Dependence of the density of Hf4Ti3N7 (C2/m) on strain along [010] under uniaxial stress

Calculations with PET-OMAD-S in UPET 0.3.1 were used to find the strain along [010] under uniaxial stress at which Hf4Ti3N7 (C2/m) has a density of 10.81 g/cm³, within 0.01 g/cm³. The accessible settings are restricted to -2, -1, 0, +1 and +2 %.

At 0 %, the first calculation gave 10.72 g/cm³. So far the result is too low. It is known that stretching a crystal usually lowers its density. The search therefore moves to -2 %. There the value is 10.81 g/cm³. This lies within the tolerance of the target value. No further runs are needed.